The biaxial strain in the (010) plane at which TiTaSi3Ge (C222) reaches a set density

The density of TiTaSi3Ge (C222) depends on the biaxial strain in the (010) plane. The aim is a value of 7.479 g/cm³, within 0.020 g/cm³. The runs use PET-OMat-S in UPET 0.3.1. Calculations are available only at -4.5, -3, -1.5 and 0 %.

The first run is at 0 %. It gives 7.154 g/cm³. A result that is too low calls for a change of setting. The change is chosen because stretching a crystal usually lowers its density. -3 % is taken next. It yields 7.465 g/cm³. The result matches the target of 7.479 g/cm³ within the tolerance. No further run is needed.